The question is at which pressure the minimum direct gap of Cd4SiSnO8 (P2/m) reaches 1.30 eV, within 0.01 eV. I answered it with r2SCAN calculations in VASP. Keep in mind that runs are only possible at 0, 1.5, 3, 4.5 and 6 GPa, so the answer has to be one of those settings.

The first run, at 1.5 GPa, gives 1.36 eV. That's too high, and from one run there's no telling which way to go, so the second run is at 0 GPa. It gives 1.30 eV. That sits within the tolerance of the target, so no further runs are needed. Total: two runs.